**Adjusting share of F replaced by H to reach a target density in CaF2 (fluorite)**

Calculations at the PBEsol+D3 level in SIESTA 5.4.2 are used here to find at which share of F replaced by H the density of CaF2 (fluorite) equals 1.964 g/cm³, within 0.040 g/cm³. We can run the calculations at 0, 37.5, 50, 87.5 and 100 %, and at no other settings.

The first run, at 100 %, gives 1.852 g/cm³. Too low at the extreme setting means the remaining settings are all on one side. The next run uses 50 % and returns 2.573 g/cm³. Using a straight line through the two latest results gives about 92 %, and the run at 87.5 %, the nearest setting, gives 2.032 g/cm³. The search ends without a setting that meets the tolerance. Results for the neighbouring settings 87.5 % and 100 % bracket 1.964 g/cm³, yet both miss it. Closest is 87.5 %, with 2.032 g/cm³, and linear interpolation places the target near 92 %.